## Which of the crystals that contain silver has the wanted mean nearest-neighbour distance

The target is a mean nearest-neighbour distance of 2.0253 Å, with a tolerance of 0.0200 Å, among 11 crystals that contain silver. Each candidate is calculated separately with optB88-vdW in VASP. Here is the mean atomic mass for all candidates, which was known beforehand.

```
candidate           mean atomic mass (u)
In5Ag (P4/mmm)                       114
In3Ni2Ag (Cmmm)                       95
Cu2Ag (I4/mmm)                        78
AgI (P4/nmm)                         117
MgAg (CsCl type)                      66
TiCuAg (P3m1)                         73
Ba2AgAuBi2 (P-6m2)                   166
NaGa2AgTe4 (I-4)                      98
GaAgO2 (R-3m)                         52
InAg5 (P-62m)                        109
AlCuAgIr (P3m1)                       98
```

Among crystals that contain silver, a higher mean atomic mass has mostly gone with a larger mean nearest-neighbour distance in earlier results, so the next candidate is chosen accordingly. First up is TiCuAg. Its mean nearest-neighbour distance comes out at 2.7105 Å. To bring the value down, the next candidate has a lower mean atomic mass: GaAgO2 (52 u). The result is 2.0393 Å. That matches the target within the tolerance, so the search stops with this crystal.